The lattice parameter a of SiGe2Sn (P3m1) depends on the pressure. Target: 4.02 Å, tolerance 0.01 Å. Each run is a PBE calculation in VASP. We can run at 0, 1.5, 3 and 6 GPa and at no other setting.

First run, at 0 GPa: 4.15 Å. Current result: too high. From physics, pressure usually shortens the lattice parameters. So the search moves to 1.5 GPa. Result: 4.12 Å. A linear estimate puts the target near 6.5 GPa. The run at 6 GPa, the nearest available, gives 4.03 Å. The result is close enough to 4.02 Å. The search ends here, after three runs.